## Screening crystals of space group Pm for a target density

Which of 9 crystals of space group Pm has a density of 9.314 g/cm³, within 0.200 g/cm³? The density is calculated with PET-OMat-S in UPET, one candidate at a time.

The mean atomic mass of each candidate is already known:

| candidate | mean atomic mass (u) |
|---|---|
| Si6SnC | 37.40 |
| Ga2Hg3Pt3 | 165.81 |
| Ni3MoSi2Ge2 | 59.18 |
| NiAg2Sn | 98.29 |
| GaIn5P6 | 69.14 |
| Ti4PdPt3Si8 | 69.24 |
| Hf2Si2GeSnN8 | 51.18 |
| Zr4Pd3PtSi2Ge2 | 90.06 |
| Mg3ZnTe2SeS | 63.07 |

Earlier results show a pattern for crystals of space group Pm. Those with a higher mean atomic mass mostly also have a higher density, which guides the next pick.

The first candidate is Si6SnC. Its density comes out at 3.304 g/cm³.

The result falls short, so the search moves to a higher mean atomic mass: NiAg2Sn (98.29 u) yields 9.446 g/cm³.

That matches the target of 9.314 g/cm³, so this is the crystal sought. The search ends after two runs.